The aim was to find the biaxial strain in the (001) plane at which the mean nearest-neighbour distance of GaAl3N4 (Cm) reached 1.8832 Å, within 0.0010 Å. Each run was a MACE-MPA-0+D3(BJ) calculation in MACE 0.3.16. The calculations could be set up only at the following settings: -2.25, -1.5, -0.75 and 0 %.

The first calculation was done at -2.25 % and gave 1.8769 Å. The value so far was too low. Since stretching a crystal usually moves its atoms apart, the next run used -1.5 %, which gave 1.8834 Å.

That value was close enough to 1.8832 Å, and the search stopped there, having taken two runs. Exactly 1.8832 Å would have been reached at about -1.523 %, interpolating between the runs.